**Finding a crystal with a chosen formation energy among crystals of space group Cm**

Which of these 14 crystals of space group Cm has a formation energy of -0.635 eV/atom, within 0.100 eV/atom? We calculate the formation energy for one candidate at a time, using LDA in SIESTA.

The table below lists the mean nearest-neighbour distance for each candidate, taken from earlier calculations.

| candidate | mean nearest-neighbour distance (Å) |
|---|---|
| ZnPb3Se2S2 | 2.57 |
| Mg2TeS | 2.53 |
| Al2Ga4Se3S3 | 2.36 |
| Al4AsN3 | 1.96 |
| AlInSe2 | 2.48 |
| Sc2TaNbO8 | 1.92 |
| Cr2CuAgSe4 | 2.43 |
| Al2Ga2AsN3 | 1.98 |
| ScGa3O6 | 1.91 |
| Ga2In2SeS3 | 2.39 |
| Ga6As4PN | 2.25 |
| Nb2WMoS8 | 2.41 |
| AlGa4Sb2P3 | 2.40 |
| Ni2PdPt2 | 2.58 |

To choose well, we use what earlier results show for crystals of space group Cm, namely that a larger mean nearest-neighbour distance mostly comes with a higher formation energy.

We start with Al2Ga4Se3S3. Its formation energy comes out as -0.748 eV/atom.

Too low. So we look for a larger mean nearest-neighbour distance and choose Ga2In2SeS3, at 2.39 Å. Its result is -0.635 eV/atom.

We have found our crystal, so the search is finished.